The pressure is sought at which the density of GaInO3 (C2/m) reaches 6.686 g/cm³, within 0.020 g/cm³. This is answered by calculations with PBE in CP2K 2026.2. Runs are possible only at 0, 2, 4, 6 and 8 GPa.

At 0 GPa, a first value of 6.334 g/cm³ is obtained.
2 GPa is chosen next. The reason is that the current value is too low and pressure raises the density. The run at 2 GPa gives 6.432 g/cm³.
The target is placed at about 7.2 GPa by a straight line through the last two runs. The run at 8 GPa, the nearest setting, gives 6.694 g/cm³.
The result is close enough to 6.686 g/cm³, and the search is complete.